We ask at which biaxial strain in the (0001) plane the volume per atom of Hf3P2S3 (P-62m) reaches 18.3 Å³, within 0.1 Å³. We answer this with PBE calculations in VASP 6.6.1. Calculations are available only at -4.5, -3, -1.5 and 0 %.

Our first run uses 0 % and returns 19.4 Å³. The current result is too high. It is known that stretching a crystal usually gives it more volume. This points to -1.5 %, which yields 19.0 Å³.

A straight line through the last two runs reaches the target near -4.1 %. The nearest available setting is -4.5 %. It gives 18.1 Å³. The values at -4.5 % and -1.5 % lie on either side of the target. A run at -3 % in between yields 18.6 Å³. No available setting meets the target. The neighbouring settings -4.5 % and -3 % bracket 18.3 Å³, but both miss the tolerance. -4.5 % comes closest and gives 18.1 Å³. A straight line between the two results crosses the target near -3.9 %.